Among 9 sheets that contain bromine, the one with an electron affinity of 4.49 eV, within 0.05 eV, is sought. Candidates are calculated one after another with HSE06, using VASP 6.6.1. These calculations used structures relaxed in advance with rev-vdW-DF2.

For each candidate, the band gap has been determined in earlier calculations:

```
candidate                     form  band gap (eV)
CoNiBr4                   2 layers           2.69
GePbPBr                   2 layers           1.06
CrBr3                     2 layers           2.96
CdBr2      turned 180°, Br over Br           4.33
FeBr3                     2 layers           2.09
VBr3                  single layer           2.50
CrSBr                 single layer           1.94
Sn2AsBr                   2 layers           0.80
MnZnBr4               single layer           3.73
```

Among sheets that contain bromine, earlier calculations indicate that those with a larger band gap generally have a smaller electron affinity, and the selection was made on this basis. Sn2AsBr is calculated first and gives 4.59 eV. Since the result is too high, GePbPBr is chosen next for its larger band gap of 1.06 eV. Its calculated value is 4.46 eV. As the result lies within the tolerance, the search ended with this crystal.